### Locating the pressure at which La2BeSb2Te (P-6m2) reaches a target band gap

Using VASP with r2SCAN, we locate the pressure at which La2BeSb2Te (P-6m2) reaches a band gap of 0.787 eV to within 0.020 eV. The available settings are limited to 0, 1.5, 3 and 6 GPa.

The search begins at 0 GPa, which gives 0.915 eV.

The result at the extreme setting exceeds the target, which leaves settings on a single side. Of these, 1.5 GPa is the next to run, and it returns 0.792 eV. The search ends at 1.5 GPa, which gives 0.792 eV and thus meets the target.